Setting the density of NaZn2 (P6/mmm) by varying the pressure

The task is to find the pressure at which NaZn2 (P6/mmm) has a density of 5.86 g/cm³, to within 0.06 g/cm³. Each run uses PW91 in SIESTA. Runs can only be done at 0, 4, 8 and 16 GPa. Nothing in between is available.

At 0 GPa, the first calculation yields 4.58 g/cm³. So far the result is too low. It is known that pressure raises the density. This points to 8 GPa as the next setting, and it gives 5.35 g/cm³.

A straight line through the last two runs reaches the target at about 13.3 GPa. The nearest available setting is 16 GPa, which gives 5.85 g/cm³. This lies within the tolerance, and the search ends.